This part asks at which thickness of a film with (10-10) faces the surface energy of Sc2AlN3 (P-3m1) comes to 2.884 J/m², with a tolerance of 0.001 J/m². To answer this, calculations were run with PBE in VASP 6.6.1. Only a fixed set of settings is available for the runs, namely 5.4, 8.1, 10.8 and 13.4 Å.

The value at 8.1 Å, the first setting tried, is 2.881 J/m². So far the value is too low, and one run cannot tell which way to go. The second run, at 13.4 Å, gives 2.896 J/m². Since the target falls between the values at 8.1 Å and 13.4 Å, a run is made at 10.8 Å, which lies in between. This gives 2.884 J/m². This is within the tolerance of the target, so the search ends here.